Which of the crystals that contain bismuth has the wanted mean nearest-neighbour distance

The target is a mean nearest-neighbour distance of 3.30 Å, within 0.04 Å. There are 11 crystals that contain bismuth to choose from. Candidates are calculated one by one, using PET-OMAD-S in UPET 0.3.1.

The table below shows the known mean atomic mass of each candidate.

| candidate | structure | mean atomic mass (u) |
|---|---|---|
| Na3BiSe4 | I-43m | 74.23 |
| YPdBi | half-Heusler | 134.77 |
| Na2NbAg4BiTe8 | Amm2 | 112.51 |
| InPd2Bi | Pmn2_1 | 134.16 |
| Cs2AgBiBr6 | P4/mmm | 106.21 |
| Bi4SbAs3 | R3m | 147.81 |
| VBi2AsO8 | I-4 | 55.98 |
| GePbBi2Te5 | P1 | 148.42 |
| Pb2Bi | P6_3/mmc | 207.79 |
| RuBiO3 | R3c | 71.61 |
| Al2InBi2As | Cm | 110.28 |

Among crystals that contain bismuth, a higher mean atomic mass mostly goes with a larger mean nearest-neighbour distance. Earlier results show this. We use it to pick the next candidate.

The first candidate is Al2InBi2As. Its mean nearest-neighbour distance comes out at 2.60 Å. The value falls short. So the search moves to a higher mean atomic mass. Next is GePbBi2Te5, with 148.42 u. It yields 2.95 Å. That is too low. So the next crystal should have a higher mean atomic mass. The choice is Pb2Bi, with a mean atomic mass of 207.79 u. It gives 3.28 Å. That is close enough to 3.30 Å. So this crystal is the answer. It took three runs.